### Search among crystals of three elements for a target band gap

Runs with PBE in VASP 6.6.1 are used to find a crystal with a band gap of 1.42 eV, within 0.06 eV. There are 8 crystals of three elements to choose from, and they are calculated one at a time. Atomic positions and cells were relaxed beforehand with r2SCAN. The mean atomic mass is known for all candidates. The table lists it.

```
candidate  structure  mean atomic mass (u)
Cd2TeSe         R-3m                107.85
Zr3TiO8       P4/mmm                 37.46
GaInP2        Pmn2_1                 61.62
NaCoO2          R-3m                 28.48
TaWN2             Cm                 98.20
Si4Ge11Sn         Pm                 64.37
SnSiO4          Pnc2                 35.13
RuMoN2          P3m1                 56.26
```

Within crystals of three elements, the band gap is mostly smaller where the mean atomic mass is higher. This rule from earlier results directs the search.

SnSiO4 is calculated first. It gives 2.64 eV. The target is lower than this. A higher mean atomic mass is needed. Si4Ge11Sn, with 64.37 u, yields 0.00 eV. A linear estimate from the last two results gives a mean atomic mass of about 48.64 u. The closest remaining candidate is RuMoN2, with 56.26 u. Its result is 0.00 eV. The target is higher than this. A lower mean atomic mass is needed. Zr3TiO8, with 37.46 u, yields 1.46 eV. The result matches the target of 1.42 eV within the tolerance. The search ends with this crystal.